### Finding the biaxial strain in the (0001) plane that gives NbWTe2Se2 (P3m1) a chosen strain normal to the plane

This search looks for the biaxial strain in the (0001) plane that gives NbWTe2Se2 (P3m1) a strain normal to the plane of -0.41 %, to within 0.09 %. Each run is a rev-vdW-DF2 calculation in VASP. Calculations are available only at -1.6, -0.8, +0.8 and +1.6 %.

The search starts at -0.8 %. This gives 0.42 %. The result so far was too high. Since a crystal that is stretched in a plane usually gets thinner across it, the next run used +1.6 %. It gave -0.92 %.

By a linear estimate, the target lies at about +0.69 %. The run is made at +0.8 %, the nearest possible setting. It yields -0.42 %. This is within the tolerance, and the search ended.